Which of 11 crystals of three elements has a formation energy of −0.61 eV/atom, within 0.09 eV/atom? To answer this, SevenNet-l3i5 calculations in SevenNet 0.13.0 were run for one candidate at a time. For reference, the candidates' mean nearest-neighbour distances from earlier calculations were as follows.

```
candidate	structure	mean nearest-neighbour distance (Å)
Mg14AlSb	P-6m2	3.1276
ScIn3O6	R3	2.1280
ZrPbO4	I4_1/amd	2.0860
CoNiCu	I4mm	2.4775
NaCuAs	P6_3/mmc	2.6425
Al8As3P5	Pm	2.3952
Si3SnO8	P3m1	1.6389
AlIn3As4	Pmm2	2.5819
KNbO3	P4mm	2.1190
GeSe4C	C2	2.0904
Pd4SiGe3	Pm	2.5050
```

The choice of candidates followed a trend seen in earlier results for crystals of three elements: where the mean nearest-neighbour distance was larger, the formation energy was mostly higher as well. The first candidate was ScIn3O6, with a calculated formation energy of −2.04 eV/atom. Below target, so the search moved to a larger mean nearest-neighbour distance: NaCuAs (2.6425 Å) gave −0.21 eV/atom. The last two results, joined by a straight line, pointed to a mean nearest-neighbour distance of about 2.5300 Å. Among the remaining crystals, Pd4SiGe3 was closest at 2.5050 Å, giving −0.48 eV/atom. A straight line through the last two results put the target at a mean nearest-neighbour distance of about 2.4388 Å. Of the remaining candidates, CoNiCu came nearest (2.4775 Å) and gave 0.03 eV/atom. The result for CoNiCu moved away from the target, against the rule of thumb, so the mean nearest-neighbour distance was not all that counted. The search continued. Since the value exceeded the target, Al8As3P5 was chosen for its smaller mean nearest-neighbour distance of 2.3952 Å. Its result was −0.58 eV/atom. It matched −0.61 eV/atom within the tolerance, which identified it as the crystal looked for. The search took five runs.